# TaB2 (P6/mmm): finding the pressure that gives a target entropy at 298 K

At which pressure does the entropy at 298 K of TaB2 (P6/mmm) come to 15.6 J/(K·mol of atoms), within 0.1 J/(K·mol of atoms)? This is determined here by calculations with PBEsol, carried out in VASP. Runs can be performed at 0, 3, 6 and 9 GPa, and at no settings in between.

The search begins at 6 GPa, with a result of 15.3 J/(K·mol of atoms). This is too low, and a single run does not show which direction to go, so a second run is made at 0 GPa. It gives 15.9 J/(K·mol of atoms). According to a straight line through the previous two runs, the target lies at about 3.0 GPa. At 3 GPa, the setting closest to this, the calculation gives 15.6 J/(K·mol of atoms). With 15.6 J/(K·mol of atoms) at 3 GPa, the target of 15.6 J/(K·mol of atoms) is met. The search took three runs.